The question for Al3Cu3Ir2 (P3m1) is at which biaxial strain in the (0001) plane its density reaches 9.633 g/cm³, within 0.010 g/cm³. We answer it with LDA calculations in SIESTA. The available settings are 0, +0.5, +1 and +1.5 %, and any answer must come from this list.

At 0 %, the starting point, the result is 9.840 g/cm³. Our current value was too high. Physics helps here: stretching a crystal usually lowers its density. That fixes the side of the next setting, +1 %, and the run there gave 9.701 g/cm³.

Taking a straight line through the last two runs, we expect the target near +1.49 %. The run at +1.5 %, the nearest setting available, gives 9.628 g/cm³. That result falls inside the tolerance, and the search ends after three runs.